Task: set the pressure so that the longitudinal speed of sound of ZnO (wurtzite) is 6.039 km/s, within 0.010 km/s. Method: PBEsol. Program: Quantum ESPRESSO 7.5. The choice of setting is limited to 0, 2, 4, 6 and 8 GPa.

The search starts at 0 GPa. The result is 5.903 km/s. Run 1 was at an end of the available range. The value was too low. The search continues on the one remaining side. Setting 4 GPa gives 6.015 km/s. Right direction, too short a step. Next run further on, at 6 GPa: 6.066 km/s. Between 4 GPa and 6 GPa there is no further setting. The target 6.039 km/s lies between their results. Neither is within the tolerance. We report 4 GPa as the closest, with 6.015 km/s. A straight line through the two results gives about 4.9 GPa.